Below, 10 crystals that contain sulfur are examined one at a time until one has a bulk modulus within 2.0 GPa of 80.3 GPa. Each bulk modulus is calculated with PET-OMat-S in UPET. The table below lists the volume per atom of each candidate, taken from earlier calculations.

| candidate | structure | volume per atom (Å³) |
|---|---|---|
| WSO6 | P4/mmm | 12.58 |
| CdHg5Te2Se2S2 | C2 | 31.29 |
| MgHg2S3 | Imm2 | 25.56 |
| Cd4Se3S | P3m1 | 28.94 |
| ZnCd7Te4Se2S2 | Pm | 31.16 |
| Al2CuAsS2 | I-4m2 | 20.22 |
| GeSn4Te4S | R3m | 30.70 |
| Pb2SeS | R-3m | 28.52 |
| Hg2SeS | I-42d | 28.85 |
| Ga2CS | R3m | 16.45 |

Among crystals that contain sulfur, a larger volume per atom has mostly gone with a lower bulk modulus in earlier results. We use this to pick the next candidate.

Starting with WSO6, we obtain 153.7 GPa. The result lies above the target, so the search moves to a larger volume per atom. MgHg2S3, at 25.56 Å³, gives 51.1 GPa. From a linear estimate based on the last two results, the target should lie at a volume per atom of roughly 21.87 Å³. We take Al2CuAsS2, whose volume per atom of 20.22 Å³ is nearest, and get 74.8 GPa. The value lies below the target. The next candidate, Ga2CS, has a smaller volume per atom of 16.45 Å³ and yields 80.8 GPa. This crystal is the one the search was for. It took four runs to find it.